We want to find the share of Sn replaced by Pb at which the shear modulus of CoSn2 (I4/mcm) reaches 36.17 GPa, within 0.80 GPa. To answer this, we run calculations with PBEsol in the unnamed plane-wave code. Only the settings 25, 50, 75 and 100 % are open to us for calculations.

We begin with a run at 75 %, which gives 41.33 GPa. This is too high, and one run does not show which way to move, so we make a second run at 25 %. It gives 53.57 GPa.

From a linear estimate based on the last two runs, we expect the target near 96 %. We run at 100 %, the closest available setting, and obtain 36.66 GPa. The result falls within the tolerance, so no further run is needed.